**Finding the strain along [0001] under uniaxial stress that gives AlB2AsP2 (P3m1) a chosen maximum zone-centre phonon frequency without LO shift**

This search uses PBE+D3 in CP2K 2026.2 to find the strain along [0001] under uniaxial stress at which AlB2AsP2 (P3m1) reaches a maximum zone-centre phonon frequency without LO shift of 770 cm⁻¹ within 2 cm⁻¹. Keep in mind that the search is limited to the settings -1.2, 0, +1.2 and +2.4 %, because runs can only be carried out at these.

At 0 %, the starting point, the calculation yields 754 cm⁻¹. The value is too low so far. Since one result says nothing about the direction, we try a second setting, +2.4 %, and obtain 722 cm⁻¹. The last two runs define a straight line, and it meets the target at about -1.2 %. Since -1.2 % is the nearest setting we can use, we run there and find 769 cm⁻¹. The result at -1.2 %, 769 cm⁻¹, is within the tolerance, so we stop here.